There are 9 crystals of space group P3m1. We need one with a Debye temperature of 427 K within 10 K. Each candidate is run separately with PET-OMat-S in UPET.

The mean atomic mass of each candidate is already known:

| candidate | mean atomic mass (u) |
|---|---|
| Al6Sb3As2P | 59 |
| AlInAs2 | 73 |
| AlCo2Cu | 52 |
| Ga3InAs4 | 78 |
| Zn3TeS2 | 65 |
| Ga6Sb3As2P | 80 |
| In6Sb3As2P | 103 |
| ZrHfAlN3 | 56 |
| Al3NiCu | 41 |

Earlier results on crystals of space group P3m1 are used here. In that group, the Debye temperature is mostly lower where the mean atomic mass is higher.

1. Run 1 is Ga3InAs4. The Debye temperature comes out at 283 K.
2. Too low. Next is a crystal with a lower mean atomic mass: Al6Sb3As2P, at 59 u. It gives 328 K.
3. The value falls short. A crystal with a lower mean atomic mass should help. AlCo2Cu, at 52 u, gives 433 K.

The target was 427 K. This crystal meets it, so the search stops.